Question: at which biaxial strain in the (110) plane does the density of MgCuBi (half-Heusler) reach 7.687 g/cm³, within 0.010 g/cm³? Calculations with PET-OMAD-S in UPET 0.3.1 answer it. Runs are available only at 0, +0.75, +1.5 and +2.25 %.

Run 1 at +2.25 % gives 7.547 g/cm³.

Current value: too low. It is known that stretching a crystal usually lowers its density. That points to +1.5 %, which gives 7.618 g/cm³.

The last two runs, joined by a straight line, point to about +0.77 %. The closest available setting is +0.75 %, which gives 7.691 g/cm³.

This is within the tolerance. The search ends.